You wanted to know what share of Si replaced by Sn brings the volume per atom of SiGe (zinc blende) to 28.540 Å³, give or take 0.500 Å³. I ran PBEsol calculations in CP2K 2026.2 to find out. I should mention that I'm limited to 0, 25, 50, 75 and 100 %, and runs at any other setting aren't possible.

Starting at 100 %, I obtained 29.908 Å³. The first run used a setting at one end of the range, and its result was too high. That leaves only the settings on one side, so I tried 75 % next, which gave 27.656 Å³. So the search ends without a match. The target, 28.540 Å³, falls between the results for the neighbouring settings 75 % and 100 %, and neither is within the tolerance. The closest result is 27.656 Å³, for 75 %. On a straight line between the two, the target would be met at about 85 %.